# Search over pressure for the target lattice parameter b of Ge2SeS (Pmn2_1)

For Ge2SeS (Pmn2_1), the pressure is varied until the lattice parameter b equals 10.70 Å within 0.02 Å. Each run is an optB88-vdW calculation in SIESTA 5.4.2. The set of permitted settings is 0, 1.5, 3 and 4.5 GPa. Runs outside this set are not possible.

Starting at 1.5 GPa, the calculation gives 10.82 Å. Value so far: too high. Known behaviour: pressure usually shortens the lattice parameters. Next setting: 3 GPa, result 10.69 Å. The result meets the target of 10.70 Å within tolerance. The search ends after two runs. Interpolating between the runs places the exact value of 10.70 Å near 2.88 GPa.